# Reaching a target volume per atom for K3NbO8 (I-42m) by adjusting the biaxial strain in the (100) plane

Our task concerns K3NbO8 (I-42m). We look for the biaxial strain in the (100) plane at which its volume per atom is 15.099 Å³, within 0.040 Å³. The calculations use PBEsol and run in GPAW. Keep in mind that only a few settings are available. They are 0, +1.2, +2.4 and +3.6 %.

First we try 0 %. We obtain 14.848 Å³. The current value is too low. Here the physics helps, since stretching a crystal usually gives it more volume. The next setting is therefore +2.4 %. It gives 15.376 Å³.

Let us use a straight line through the last two results. It suggests about +1.1 %. The closest setting we can run is +1.2 %. The result there is 15.102 Å³. With 15.102 Å³ at +1.2 %, we are within the tolerance. So +1.2 % is our result. The search needed three runs.